### Share of Si replaced by Ge needed for a chosen volume per atom in Si (P6_3/mmc)

This search finds the share of Si replaced by Ge for which the volume per atom of Si (P6_3/mmc) equals 21.321 Å³ within 0.100 Å³. Calculations: r2SCAN, VASP 6.6.1. Calculations exist for 0, 12.5, 50, 87.5 and 100 % and for no other settings.

We start at 100 %. The result is 22.816 Å³.

After a first run at the end of the range that came out too high, only one direction is left. 50 % gives 21.282 Å³. This lies within the tolerance of the target. The search took two runs.